This entry searches 12 films that contain niobium for a minimum direct gap of 0.54 eV. A deviation of 0.10 eV is accepted. Each candidate is calculated in turn with PBE in GPAW.

Each candidate has a mean nearest-neighbour distance from earlier calculations. These values are collected in the table.

| candidate | crystal structure | film | mean nearest-neighbour distance (Å) |
|---|---|---|---|
| NbNO(110) | I4_1md | 5.6 Å | 1.8781 |
| NbCuO3(100) | C2/m | 7.6 Å | 1.8515 |
| NbSi2BiO8(100) | I-4m2 | 10.3 Å | 1.7416 |
| NbBO4(110) | I4_1/amd | 8.9 Å | 1.5772 |
| NbGaC2(10-10) | P6_3mc | 5.9 Å | 1.9783 |
| NbAlO4(010) | Cmmm | 9.9 Å | 1.9187 |
| LiNbS3(11-20) | R3c | 9.5 Å | 2.3135 |
| YNbO4(001) | P2/c | 10.6 Å | 1.9436 |
| Na2TaNbO6(11-20) | R-3 | 5.5 Å | 1.9460 |
| NaNbS2(10-10) | P6_3/mmc | 5.9 Å | 2.5343 |
| TaNbSe3(010) | P2_1/m | 5.2 Å | 2.5338 |
| Nb2O5(100) | C2/m | 19.4 Å | 1.8492 |

For films that contain niobium, the mean nearest-neighbour distance and the minimum direct gap tend to move in opposite directions. A larger mean nearest-neighbour distance usually means a smaller minimum direct gap. The search uses this pattern.

The search starts with Na2TaNbO6(11-20). The result is 3.48 eV. The value is too high. The search moves to a larger mean nearest-neighbour distance. For NaNbS2(10-10), with 2.5343 Å, the result is 0.38 eV. If the last two results are joined by a straight line, the target corresponds to a mean nearest-neighbour distance of roughly 2.5039 Å. Among those not yet calculated, TaNbSe3(010) (2.5338 Å) is nearest, and the result is 0.39 eV. The target is higher. Hence LiNbS3(11-20) is tried, whose mean nearest-neighbour distance is smaller at 2.3135 Å. Its value is 1.24 eV. The search ends without a match. The results so far and the rule that guided the search place the wanted mean nearest-neighbour distance between 2.3135 Å and 2.5338 Å. No untried candidate has a mean nearest-neighbour distance in that range. The closest result was that of TaNbSe3(010), at 0.39 eV.